### Adjusting biaxial strain in the (001) plane to reach a chosen mean nearest-neighbour distance in AlGaPN (Pmm2)

Which biaxial strain in the (001) plane brings the mean nearest-neighbour distance of AlGaPN (Pmm2) to 2.058 Å, within 0.001 Å? Calculations with r2SCAN+D3(BJ), done in VASP, settle this. The choice of setting is limited to -2, -1, 0, +1 and +2 %.

Run 1 is at -1 %. It gives 2.050 Å. The value so far is too low. Since stretching a crystal usually moves its atoms apart, the next setting is +1 %. It gives 2.065 Å. A linear estimate from the last two runs gives about +0.1 %. The run is made at 0 %, the nearest setting. Result: 2.058 Å. This matches 2.058 Å within the tolerance. The search stops after three runs.